## Finding a crystal with a chosen minimum direct gap among crystals that contain strontium

Target: a minimum direct gap of 4.250 eV, within 0.200 eV. Candidates: 15 crystals that contain strontium. I calculate them one by one with PBEsol, in GPAW 26.7.0.

From previous calculations, the candidates have the following formation energies:

| candidate | structure | formation energy (eV/atom) |
|---|---|---|
| BaSr3F8 | C2/m | −3.910 |
| Sr2Zr7O16 | R-3 | −3.496 |
| SrMgF4 | P4/mmm | −3.564 |
| SrZrAl2O6 | R32 | −3.075 |
| SrWS4 | I4_1/a | −0.967 |
| BaSrZr2O6 | P-6m2 | −2.970 |
| Sr2PtTeO6 | C2/m | −1.742 |
| Sr3As4 | Fdd2 | −0.959 |
| Sr2HfSnO6 | I4/m | −2.880 |
| SrCaZr2O6 | Imm2 | −3.375 |
| BaSr2Ti3O9 | Cmmm | −3.215 |
| SrZrO3 | Pnma | −3.392 |
| SrMgSO | R3m | −2.064 |
| SrZr2PbO6 | R3m | −2.943 |
| SrHfTiPbO6 | F-43m | −2.869 |

Among crystals that contain strontium, a higher formation energy has mostly gone with a smaller minimum direct gap in earlier results. This guides my choice. The first calculation, for Sr3As4, gives 0.772 eV. Below target. The next choice is SrZr2PbO6, with a lower formation energy of −2.943 eV/atom, giving 3.695 eV. A linear estimate gives a formation energy of about −3.320 eV/atom. Among the remaining candidates, SrCaZr2O6 is closest with −3.375 eV/atom. It gives 3.715 eV. Too low a result was obtained, and the next candidate, Sr2Zr7O16, was picked for its lower formation energy of −3.496 eV/atom. Its result is 4.197 eV. This crystal fits, which ends the search.